Which of the 12 films that contain rhodium has a density of states near the Fermi level of 1.04 states/eV per atom, within 0.04 states/eV per atom? We calculate the density of states near the Fermi level of one candidate after another with PBE in VASP.

We begin from the mean nearest-neighbour distances obtained in earlier calculations, shown for each candidate in the table that follows.

| candidate | crystal structure | film | mean nearest-neighbour distance (Å) |
|---|---|---|---|
| Al2NiRh(110) | P4/mmm | 6.3 Å | 2.504 |
| Rh2Ru3(111) | – | 11 Å, Rh at the surface | 2.656 |
| RhIr(110) | Pmmm | 6.7 Å | 2.666 |
| Rh3W(0001) | P6_3/mmc | 6.6 Å | 2.636 |
| AlRh(110) | CsCl type | 12.7 Å | 2.553 |
| AuPtRh(0001) | – | 14 Å, Au at the surface | 2.746 |
| Co2Rh(010) | Immm | 3.6 Å | 2.402 |
| RhRe(110) | P4/mmm | 5.7 Å | 2.645 |
| RhRuO4(001) | P2_1/c | 7.7 Å | 1.920 |
| RhO2(001) | rutile | 7.8 Å | 1.916 |
| Al3Rh(110) | P4/mmm | 4.0 Å | 2.597 |
| CoRhAs(010) | Pnma | 7.6 Å | 2.369 |

Within films that contain rhodium, those with a larger mean nearest-neighbour distance have in earlier results mostly shown a higher density of states near the Fermi level, so the mean nearest-neighbour distance serves as a guide when choosing among the candidates.

1. The first candidate is Rh3W(0001), whose density of states near the Fermi level comes out at 1.43 states/eV per atom.
2. The result is too high, so we pick CoRhAs(010), which has a smaller mean nearest-neighbour distance of 2.369 Å. Its calculation gives 1.04 states/eV per atom.

We have therefore found the crystal in question and can stop here.